# Matching the mean nearest-neighbour distance of TaWSe2S2 (P3m1) to a goal through the biaxial strain in the (0001) plane

We want to find the biaxial strain in the (0001) plane at which TaWSe2S2 (P3m1) has a mean nearest-neighbour distance of 2.469 Å, give or take 0.001 Å. To find it, we run PBE+D3(BJ) calculations in VASP. The available settings are limited to -4.5, -3, -1.5 and 0 %.

Starting at 0 %, the result is 2.480 Å. Our current value is too high, and stretching a crystal usually moves its atoms apart. The search therefore moves to -1.5 %, which gives 2.470 Å. The search is complete after two runs. The setting -1.5 % gives 2.470 Å, which meets the target of 2.469 Å.